Screening crystals that contain selenium for a given band gap

Which of these 10 crystals that contain selenium comes to a band gap of 1.8 eV, within 0.1 eV? Each is calculated in turn with r2SCAN using VASP 6.6.1. The candidates and their known mean atomic masses are as follows.

| candidate | mean atomic mass (u) |
|---|---|
| LiInSe2 (I4/mcm) | 69.9 |
| Na4TiZn2SnSe6S2 (Cm) | 58.0 |
| Mg4Se3S (P-43m) | 45.8 |
| Zn3CdSeS3 (R3m) | 60.5 |
| Ti2VWSe8 (Cmm2) | 80.2 |
| HgSnTeSe (Pm) | 131.5 |
| HgPb3Se4 (R-3m) | 142.3 |
| MgGeSeC (Pmm2) | 47.0 |
| CdCu2SnSe4 (Aem2) | 84.3 |
| HfSnTe2Se2 (C2) | 118.4 |

Previous work on crystals that contain selenium shows that their mean atomic masses and band gaps mostly move in opposite directions, which guides the selection.

The first candidate is Zn3CdSeS3, with a band gap of 2.0 eV. Too high. The next candidate should have a higher mean atomic mass, so we take LiInSe2 (69.9 u). Its result is 1.8 eV. With a value this close to the target of 1.8 eV, this crystal is the answer, found after two runs.